### The minimum direct gap of crystals of space group P4/nmm: a targeted screening

This search looks among 13 crystals of space group P4/nmm for one whose minimum direct gap is 5.496 eV within 0.200 eV, calculating candidates one by one with r2SCAN in GPAW.

Earlier calculations provide the formation energy for every candidate, as summarised below.

```
candidate  formation energy (eV/atom)
SrCdPF                          -2.02
KLaTiO4                         -3.25
NaMgSb                          -0.66
BaClF                           -3.61
SrHBr                           -1.68
BaCdPF                          -2.03
MgCuP                           -0.49
YClO                            -3.45
CaMnSbF                         -1.98
CaCdPF                          -1.94
Ge2SeS                          -0.16
KMgBi                           -0.63
MnPbSbF                         -1.02
```

Since earlier results for crystals of space group P4/nmm show a higher formation energy mostly accompanying a smaller minimum direct gap, the search among them relied on this tendency. Starting with NaMgSb, the calculated minimum direct gap is 1.646 eV. With the result too low, the search moves to KLaTiO4, whose formation energy of -3.25 eV/atom is lower, and obtains 3.017 eV. To raise the result, we choose a crystal with a lower formation energy, BaClF at -3.61 eV/atom, which gives 5.962 eV. Following a linear estimate of about -3.55 eV/atom for the formation energy, we choose YClO, the closest remaining candidate at -3.45 eV/atom, and obtain 5.605 eV. Its value matches the target of 5.496 eV within the tolerance, so this crystal is the one the search was looking for.